# Finding the biaxial strain in the (010) plane that gives WMo (Cmmm) the wanted volume per atom

We want to find the biaxial strain in the (010) plane at which WMo (Cmmm) has a volume per atom of 15.639 Å³, give or take 0.020 Å³. To find it, we run PET-OMAD-S in UPET. Runs exist for -1.5, -0.75, 0, +0.75 and +1.5 %. Those are the only settings we can pick from.

The first run, at 0 %, gives 15.528 Å³. The value so far is too low. We know that stretching a crystal usually gives it more volume, so the next setting should lie on the side that corrects this. That points to +0.75 %, which gives 15.647 Å³. This is close enough to the target of 15.639 Å³, and we can stop. For exactly 15.639 Å³, interpolation between the runs gives a setting of about +0.700 %.